The task: find the share of Se replaced by S at which Pb2TeSe (P4/mmm) has a volume per atom of 32.33 Å³, within 0.05 Å³. We use PET-MAD-S 1.6 in UPET 0.3.1 for each run. Only a fixed set of settings can be run: 0, 25, 50, 75 and 100 %.

First run: at 50 %, we get 31.81 Å³. We are below the target, but one run gives no direction. The second run, at 0 %, gives 32.49 Å³. The target is somewhere between the runs at 0 % and 50 %. We pick 25 % from that range. The result is 32.22 Å³. Here the search ends without a match. Between the neighbouring settings 0 % and 25 %, the results bracket 32.33 Å³. Neither is close enough. The closer one is 25 %, at 32.22 Å³. A straight-line estimate puts the target at roughly 15 %.